### Tuning the volume per atom of HC (Pbca) by biaxial strain in the (010) plane

The question is at which biaxial strain in the (010) plane the volume per atom of HC (Pbca) reaches 9.492 Å³, within 0.010 Å³. Calculations with r2SCAN+D3(BJ) in the unnamed code answer it. The permitted settings are 0, +0.75, +1.5 and +2.25 %. Runs at other settings are not possible.

The search starts at 0 %. The value there is 9.261 Å³. It is known that stretching a crystal usually gives it more volume. The value reached so far is too low. The next run therefore uses +0.75 %. Its result is 9.339 Å³.

By a linear estimate, the target lies near +2.22 %. The next run uses +2.25 %, which is nearest. It gives 9.486 Å³. This lies within the tolerance, and the search ends.

Every run is listed in the table that follows. The rows keep the order in which the runs were made.

\begin{tabular}{lr}
\hline
strain (\%) & volume per atom (Å³) \\
\hline
0 & 9.261 \\
0.75 & 9.339 \\
2.25 & 9.486 \\
\hline
\end{tabular}